Locating the biaxial strain in the (001) plane at which La2Co3Cu3 (Pmmm) reaches a target in-plane stress

For La2Co3Cu3 (Pmmm), we vary the biaxial strain in the (001) plane until the in-plane stress matches 1.646 GPa within 0.400 GPa. All runs use LDA in VASP. The available settings are limited to -2.4, -1.2, +1.2 and +2.4 %.

The search begins at +2.4 %, which gives 3.093 GPa.
So far the result is too high. From physics, more stretching needs more tensile stress. This points to −1.2 %, and the run gives −1.893 GPa.
A linear estimate from the last two runs places the target near +1.4 %. We run the closest available setting, +1.2 %, and obtain 1.607 GPa.
This value is within the tolerance, which ends the search.

The following table collects every run from this section, in the order of execution.

| strain (%) | in-plane stress (GPa) |
|---|---|
| 2.4 | 3.093 |
| −1.2 | −1.893 |
| 1.2 | 1.607 |